Question: which of 9 crystals of space group R-3m that contain indium has an elastic constant C13 of 39.9 GPa, within 3.0 GPa? We calculate the elastic constant C13 one candidate at a time, using PET-MAD-S 1.6 in UPET 0.3.1. The mean nearest-neighbour distance of every candidate is already known from earlier calculations. Here they are.

\begin{tabular}{lr}
\hline
candidate & mean nearest-neighbour distance (Å) \\
\hline
Sc2Al2InN5 & 2.147 \\
MgIn & 3.059 \\
NaInBr4 & 2.801 \\
Sc2Ga2InN5 & 2.186 \\
NaInF4 & 2.172 \\
NaInCl4 & 2.643 \\
ScAl2InN4 & 2.121 \\
Zn4GaInOs2 & 2.601 \\
LiIn2Ag2 & 2.816 \\
\hline
\end{tabular}

In earlier results for crystals of space group R-3m that contain indium, candidates whose mean nearest-neighbour distance is larger mostly have an elastic constant C13 that is lower. We rely on this when choosing.

We start with ScAl2InN4. The result is 89.5 GPa. This is too high. So we pick a crystal with a larger mean nearest-neighbour distance: Zn4GaInOs2, at 2.601 Å. It gives 112.7 GPa. Against expectation, Zn4GaInOs2 lands further from the target. Other factors besides the mean nearest-neighbour distance play a role. Since the value is too high, we look for a larger mean nearest-neighbour distance. MgIn has 3.059 Å. It gives 38.2 GPa. We have our crystal. MgIn yields 38.2 GPa, within range of 39.9 GPa, after three runs.